Adjusting the pressure until SiO2 (P3_121) has the wanted lattice parameter a

For SiO2 (P3_121), I look for the pressure at which the lattice parameter a comes to 4.640 Å, within 0.020 Å, using MACE-MPA-0 in MACE. The available runs cover 0, 3, 6 and 12 GPa, with nothing in between.

At 3 GPa, the first run comes out at 4.882 Å. At this point the result is too high, and pressure usually shortens the lattice parameters. That points to 6 GPa, and the run there gives 4.782 Å. A straight line through the last two runs reaches the target at about 10.3 GPa. The nearest setting available is 12 GPa, and it gives 4.636 Å. That meets the target: at 12 GPa the value is 4.636 Å, after three runs in all.